At what thickness of a film with (100) faces does the mean nearest-neighbour distance of YSc2In2N5 (C2/m) come to 2.1030 Å, to within 0.0060 Å? I looked for it with SevenNet-l3i5+D3(BJ), run in SevenNet. At the moment the only settings I can compute are 4.7, 9.4, 14 and 18.7 Å.

Starting at 9.4 Å, I got 2.1774 Å. That is too high. One run doesn't show which way to go, so I made a second one at 14 Å. It gives 2.2113 Å.

That step went the wrong way. So I tried 4.7 Å, on the other side. It gives 2.1015 Å. That result meets the target within the tolerance. No further runs are needed.